## Candidate search for a specified substitution energy among antimony-doped crystals that contain silicon

Calculations with r2SCAN in VASP were run on one candidate at a time to find which of 12 antimony-doped crystals that contain silicon had a substitution energy of 0.62 eV, within 0.10 eV.

For each candidate, distance to the site's neighbours was available from earlier calculations and is shown here.

```
candidate  crystal structure                      defect  mean distance to neighbours (Å)
Si3Ge                 Pmc2_1  Sb-doped, cell of 32 atoms                            2.584
Si3Ge3C2                P3m1  Sb-doped, cell of 32 atoms                            2.492
SiGe2                   P3m1  Sb-doped, cell of 24 atoms                            2.609
GeSiC2                 P-4m2  Sb-doped, cell of 32 atoms                            2.091
CdSiP2                 I-42d  Sb-doped, cell of 32 atoms                            2.574
Ge2SiN4                I-42d  Sb-doped, cell of 28 atoms                            2.084
Si7Ge                 P2_1/m  Sb-doped, cell of 32 atoms                            2.569
Si4GeC                  P3m1  Sb-doped, cell of 24 atoms                            2.429
Pd2Si                  P-62m  Sb-doped, cell of 27 atoms                            2.728
Si3GeSnC3               P3m1  Sb-doped, cell of 32 atoms                            2.660
TiFe4Si3              P4/mmm  Sb-doped, cell of 32 atoms                            2.462
Pt4SiGe                 Cmmm  Sb-doped, cell of 24 atoms                            2.633
```

Candidates were picked using a trend seen in earlier results for antimony-doped crystals that contain silicon, where those with a larger distance to the site's neighbours mostly showed a lower substitution energy. The first calculation, for Sb-doped TiFe4Si3, gave 3.66 eV. The result was above the target, so the next candidate had a larger distance to the site's neighbours. This was Sb-doped Pd2Si (2.728 Å), which gave 0.65 eV. With a result within the tolerance around the target of 0.62 eV, this crystal was taken as the match after two runs.